Progress report: pressure and the lattice parameter a of SnC (zinc blende)

The question for SnC (zinc blende) is at which pressure its lattice parameter a reaches 5.019 Å, within 0.009 Å. I am answering it with PBE calculations in ABINIT. I have set up calculations at 0, 4, 8 and 12 GPa only. Settings between these values are not possible.

I started at 0 GPa, which gives 5.089 Å. The value so far was too high. Since pressure usually shortens the lattice parameters, I moved to 8 GPa, on the side this points to, and obtained 4.993 Å. Fitting a line to the last two runs puts the target at about 5.8 GPa, so I went to 4 GPa as the nearest setting. It gives 5.038 Å. Neither 4 GPa nor 8 GPa gives a result within the tolerance, although they are neighbouring settings and the target of 5.019 Å lies between their results. The nearest I can get is 4 GPa, with 5.038 Å. By a straight line between the two results, the target would be reached at about 5.7 GPa.